### Looking through crystals that contain zinc for the right minimum direct gap

Using VASP with r2SCAN, I went through 15 crystals that contain zinc one at a time to find one with a minimum direct gap of 1.1 eV, within 0.1 eV. We already have the mean nearest-neighbour distance for all candidates from earlier calculations:

```
candidate,structure,mean nearest-neighbour distance (Å)
MgZn2Se3,Imm2,2.47
TiZnN2,P3m1,1.98
MgZn2O3,P6_3mc,1.97
ZnCd5Se6,C2/m,2.68
Zn3BeTe4,R3m,2.57
MgZn2BeTe4,P3m1,2.60
VZnAsO6,Cm,1.73
ZnCd5Se5S,Cm,2.55
Zn2Si2SbAsP2,P1,2.34
ZnSiO3,Amm2,1.70
MgZn3SeS3,P3m1,2.36
ZnPbTe2,I4/mcm,2.88
ZnCdHgSe3,Imm2,2.57
LiZnF3,Pnma,1.94
Mg3Zn3In4N8,C2,2.05
```

Among crystals that contain zinc, a larger mean nearest-neighbour distance has mostly gone with a smaller minimum direct gap in earlier results, so the search uses that as a guide. I started with MgZn2Se3, which gives a minimum direct gap of 2.3 eV. The result is above the target, so the next candidate should have a larger mean nearest-neighbour distance. ZnPbTe2 has 2.88 Å and comes out at 0.4 eV. A linear estimate from the two most recent results suggests a mean nearest-neighbour distance of approximately 2.73 Å. The nearest remaining candidate is ZnCd5Se6, with 2.68 Å, which yields 0.5 eV. Too low. Going to a smaller mean nearest-neighbour distance, I picked ZnCd5Se5S (2.55 Å), which gives 1.1 eV. That matches the target of 1.1 eV, and the search is done after four runs.